## Identifying a crystal with the required Young's modulus from among crystals that contain hafnium

The task is to find which of 12 crystals that contain hafnium has a Young's modulus of 72 GPa, to within 10 GPa. The Young's modulus is calculated for one candidate at a time with PET-OMat-S in UPET 0.3.1. For each candidate, the formation energy from previous calculations is tabulated below.

```
candidate             formation energy (eV/atom)
Zr2HfTaNb2N6 (P3m1)                       −1.384
HfTiV2Si8 (Cm)                            −0.407
ZrHfH2 (Pmm2)                             −0.416
HfCoPdSi2 (Cmme)                          −0.704
ZrHfAl2Au2 (P-62m)                        −0.613
Hf4Co3Ni (Im-3m)                          −0.398
Hf3Nb2C2N3 (Imm2)                         −1.229
Hf6Ga2Mo (P-62m)                          −0.225
Hf4CN2 (I-4m2)                            −1.372
Hf3NbC4 (R-3m)                            −0.905
NaLi2HfCuSe4 (P-42m)                      −1.065
Hf5TiN6 (P2/m)                            −1.796
```

Among crystals that contain hafnium, a higher formation energy has generally gone with a lower Young's modulus in earlier results, and the search is steered accordingly.

We began with Zr2HfTaNb2N6, which gives 279 GPa.

Being too high, this points towards a higher formation energy. The candidate ZrHfAl2Au2, with a formation energy of −0.613 eV/atom, gives 151 GPa.

The value exceeds the target. We therefore moved to Hf4Co3Ni, whose formation energy is higher at −0.398 eV/atom, and obtained 124 GPa.

Since the value is too high, the search moves to a higher formation energy and takes Hf6Ga2Mo (−0.225 eV/atom), which yields 79 GPa.

This is the crystal sought, and the search ends after four runs.